A worked search: the effective hole mass of crystals that contain sulfur

In this example we had 14 crystals that contain sulfur and wanted to find one with an effective hole mass of 0.61 mₑ, within 0.06 mₑ. We calculated the effective hole mass with TPSS in VASP, one candidate at a time.

We began by looking up the band gap of each candidate, which earlier calculations had already provided. These values are collected here.

| candidate | structure | band gap (eV) |
|---|---|---|
| Mg3CdSe2S2 | Cm | 2.38 |
| FeS2 | Pnnm | 1.02 |
| Hf2SN2 | P-3m1 | 0.93 |
| In2TeS2 | I4_1md | 1.69 |
| ScTlS2 | P6_3/mmc | 0.95 |
| InPS4 | I-4 | 2.55 |
| Pb2SeS | P3m1 | 1.30 |
| CdS | zinc blende | 1.24 |
| SnSO3 | P2_1/m | 2.88 |
| Al2TeS2 | I4_1md | 2.85 |
| MgPb2Se2S | P3m1 | 0.40 |
| MgCd2Se2S | P3m1 | 0.44 |
| ScPS4 | I-4 | 1.64 |
| IrHS2 | R3m | 1.55 |

We used a trend seen in earlier results for crystals that contain sulfur: those with a larger band gap mostly had a larger effective hole mass. This guided which candidate we picked.

The first candidate was InPS4, and its effective hole mass came out as 0.94 mₑ. The result was above the target. We therefore picked Mg3CdSe2S2, with a smaller band gap of 2.38 eV, and got 0.60 mₑ. This was the crystal we had been looking for, so the search stopped here.